The aim here is to find the biaxial strain in the (001) plane at which Si3Sn (P-4m2) has a mean nearest-neighbour distance of 2.4631 Å, within 0.0020 Å. The mean nearest-neighbour distance was calculated with PBE in the unnamed plane-wave code. The setting can take only the values -1.6, -0.8, 0, +0.8 and +1.6 %, and no other values were available for the calculations.

We started at -0.8 %, which gives 2.4460 Å.
At this point the value is too low. It is known that stretching a crystal usually moves its atoms apart. Following this, we chose +0.8 %, which gives 2.4633 Å.
With this, the target of 2.4631 Å is met within the tolerance, and the search is finished after two runs.
Between the runs, an interpolated estimate for exactly 2.4631 Å is about +0.782 %.